This entry records a search among 10 crystals that contain molybdenum for a transverse speed of sound of 3.502 km/s, within 0.080 km/s. I run r2SCAN in VASP for one candidate at a time.

Below is the volume per atom of each candidate, taken from earlier calculations.

| candidate | volume per atom (Å³) |
|---|---|
| WMo (Cmmm) | 15.841 |
| TlMo3N (Pm-3m) | 14.634 |
| MoSi2 (I4/mmm) | 13.379 |
| ZrMoSi (Pnma) | 16.873 |
| NbMo (CsCl type) | 16.852 |
| MoSi2 (P6_222) | 13.318 |
| NbMoN2 (P-6m2) | 10.480 |
| MoB2 (P6/mmm) | 8.745 |
| MoP (WC type) | 14.419 |
| BeMoO4 (F-43m) | 19.741 |

Earlier results for crystals that contain molybdenum show that those with a larger volume per atom mostly have a lower transverse speed of sound. I use this to guide the choice.

Starting with MoP, I obtain a transverse speed of sound of 4.480 km/s.

Too high, so I move to a larger volume per atom and pick ZrMoSi (16.873 Å³). The result is 3.898 km/s.

Drawing a straight line through the two most recent results, the target corresponds to a volume per atom of roughly 18.543 Å³. Of the candidates left, BeMoO4 (19.741 Å³) is nearest, and its result is 3.483 km/s.

I stopped here, since this crystal fits the target of 3.502 km/s.